It was to be found which of 8 crystals that contain sodium reaches a band gap of 5.17 eV, within 0.10 eV. For this, the candidates were calculated one at a time with optB88-vdW, using SIESTA. The crystal structures had been relaxed with r2SCAN before these calculations were made. The mean atomic mass is already known for every candidate and is listed below:

| candidate | structure | mean atomic mass (u) |
|---|---|---|
| Na4PC4N3 | Fmm2 | 17.7 |
| NaLaRu2O6 | Imm2 | 46.0 |
| NaMoF6 | Fm-3m | 29.1 |
| NaCN | Pmmn | 16.3 |
| Na2PC2N | Pmm2 | 19.2 |
| NaPC | Pmmn | 22.0 |
| Na4P3C4N | Fmm2 | 20.6 |
| NaFeSn2O6 | C2/c | 41.2 |

Among crystals that contain sodium, earlier results indicate that the band gap is mostly smaller where the mean atomic mass is higher. This served as a guide in the search.

1. The first calculation was done for Na2PC2N and gave a band gap of 2.31 eV.
2. To bring the result up, NaCN was taken next, as its mean atomic mass of 16.3 u is lower. It gave 5.20 eV.

The tolerance is met, so this is the crystal that was being looked for.